# Worked example: the pressure at which LiCu2Si (Heusler) reaches a given mean nearest-neighbour distance

The task is to find the pressure at which LiCu2Si (Heusler) has a mean nearest-neighbour distance of 2.4138 Å, within 0.0050 Å. Each trial is a PBEsol calculation in VASP. Runs are available at 0, 5, 10, 15 and 20 GPa only, so the answer must be sought among these settings.

The opening run is made at 5 GPa, and it returns 2.4308 Å. As the current value is too high and pressure usually brings the atoms closer together, the search moves to 15 GPa. This gives 2.3812 Å. From a linear estimate, about 8.4 GPa should hit the target. The closest available setting is 10 GPa, and its result is 2.4042 Å. The target of 2.4138 Å lies between the results for 5 GPa and 10 GPa, which are neighbouring settings, but neither result is within the tolerance. The closer of the two is 10 GPa, with 2.4042 Å. A straight line between the two results reaches the target at about 8.2 GPa.